At what biaxial strain in the (001) plane does the Fermi velocity of TiN (rock salt) reach 6.677 ×10⁵ m/s, to within 0.010 ×10⁵ m/s? We answer this with calculations using PBE in GPAW 26.7.0. The choice is restricted to 0, +0.75, +1.5 and +2.25 %, since these are the only settings at which a run can be made.

Our first calculation is made at +0.75 %. It gives 6.874 ×10⁵ m/s.

The value is too high, but from one run we cannot tell the direction. So we try +1.5 %, which gives 6.773 ×10⁵ m/s.

A straight line through the last two runs reaches the target at about +2.21 %. The nearest setting available is +2.25 %, which gives 6.677 ×10⁵ m/s.

This result lies within the tolerance, which completes the search.